The aim is to find the strain along [0001] under uniaxial stress at which Ti12In2TlSn (P-6m2) has a volume per atom of 17.599 Å³, within 0.010 Å³. The runs use PBEsol in the unnamed code. Calculations are available only at 0, +0.75, +1.5 and +2.25 %.

The first run is made at 0 %. The result is 17.466 Å³. So far the value was too low. The search moved to +1.5 % because stretching a crystal usually gives it more volume. This run gave 17.598 Å³. This is close enough to the target. The search took two runs in all.